# A search over the biaxial strain in the (0001) plane for the mean nearest-neighbour distance of TiNb3Al2C2 (P-3m1)

At which biaxial strain in the (0001) plane does the mean nearest-neighbour distance of TiNb3Al2C2 (P-3m1) come to 2.3263 Å, within 0.0010 Å? This is determined here with PBE calculations carried out in GPAW 26.7.0. Runs can be carried out only at -2, -1, 0, +1 and +2 %, so the answer has to be found among these settings.

The initial run is made at 0 % and gives 2.3394 Å.

Stretching a crystal usually moves its atoms apart, as is known from physics. With the current value too high, this fixes the side on which the next setting lies, and −1 % was therefore run. Its result was 2.3328 Å.

A linear estimate from the last two points puts the target at roughly −2.0 %. The next run is therefore made at −2 %, the nearest available setting, and gives 2.3263 Å.

The value now agrees with the target of 2.3263 Å within the tolerance, and the search is complete after three runs.